**Screening films that contain tin by surface energy: a guide for beginners**

Our question is which of 12 films that contain tin has a surface energy of 0.75 J/m², allowing a tolerance of 0.04 J/m². We calculate the surface energy with PBEsol in VASP, one candidate after another. For each candidate we also know the mean nearest-neighbour distance from previous calculations. These values are collected in the following table.

```
candidate        crystal structure    film  mean nearest-neighbour distance (Å)
GeSnO4(001)                P-42_1m  12.2 Å                                 1.93
BaAg2SnSe4(010)               I222   3.7 Å                                 2.58
BaSn3(0001)               P6_3/mmc   8.1 Å                                 3.18
In2AuSn2(010)                 Fmm2   4.9 Å                                 2.97
Si2Ge2SnC(100)                Imm2   5.4 Å                                 2.17
Li2SnPb(110)               Heusler   5.0 Å                                 2.95
Ca2SnO4(010)                  Pbam  14.5 Å                                 2.14
GeSn2Pb(11-20)                P3m1   9.0 Å                                 2.80
AuSn(11-20)              NiAs type   8.7 Å                                 2.79
NaSnS2(11-20)                 R-3m   7.7 Å                                 2.58
HfSnO4(100)                   Cmmm   6.8 Å                                 2.00
Ni3Sn2Bi2(001)                C2/m  10.5 Å                                 2.56
```

Earlier work on films that contain tin shows a trend that helps here, since a larger mean nearest-neighbour distance tends to come with a lower surface energy. Following this trend, we can pick the next candidate more sensibly.

Our first choice is Ca2SnO4(010). Its surface energy turns out to be 1.31 J/m². Since the result is too high, the next candidate should have a larger mean nearest-neighbour distance. BaAg2SnSe4(010), at 2.58 Å, gives 0.25 J/m². To bring the value up toward the target, we pick a crystal with a smaller mean nearest-neighbour distance, namely Si2Ge2SnC(100) with 2.17 Å. It yields 0.76 J/m². So this is the crystal we were looking for, with a result close enough to 0.75 J/m². The search took three runs.